The question addressed is which of 11 films with (001) faces that contain oxygen has a surface energy of 0.834 J/m², within 0.040 J/m². The surface energy is calculated one candidate at a time with PBE in VASP. The mean nearest-neighbour distance of each candidate, as known from earlier calculations, is listed in the following table.

| candidate | crystal structure | film | mean nearest-neighbour distance (Å) |
|---|---|---|---|
| ZnSnO3(001) | C2/m | 18.0 Å | 1.979 |
| MnO(001) | rock salt | 6.7 Å | 2.223 |
| ScGaO3(001) | C2/m | 17.6 Å | 1.898 |
| VMnO4(001) | P2_1/c | 7.3 Å | 1.799 |
| VO2(001) | rutile | 4.3 Å | 1.812 |
| CdSnO3(001) | C2/m | 7.2 Å | 2.071 |
| GeO2(001) | Pa-3 | 4.8 Å | 1.846 |
| EuO(001) | rock salt | 5.1 Å | 2.353 |
| MgO(001) | rock salt | 6.4 Å | 2.113 |
| MgHf2O5(001) | Cmcm | 10.5 Å | 1.967 |
| YNbO4(001) | P2/c | 10.6 Å | 1.952 |

Earlier results for films with (001) faces that contain oxygen show that those with a larger mean nearest-neighbour distance mostly have a lower surface energy. This trend is used to guide the choice of candidates.

A first calculation was made for EuO(001), giving 0.488 J/m². To bring the result up, a candidate with a smaller mean nearest-neighbour distance is needed. The next calculation is for MnO(001), with a mean nearest-neighbour distance of 2.223 Å, and gives 0.511 J/m². The value is too low. The search moves to a smaller mean nearest-neighbour distance. For CdSnO3(001), with 2.071 Å, the result is 0.807 J/m². The result matches the target, 0.834 J/m², and this crystal is accepted. The search is completed after three runs.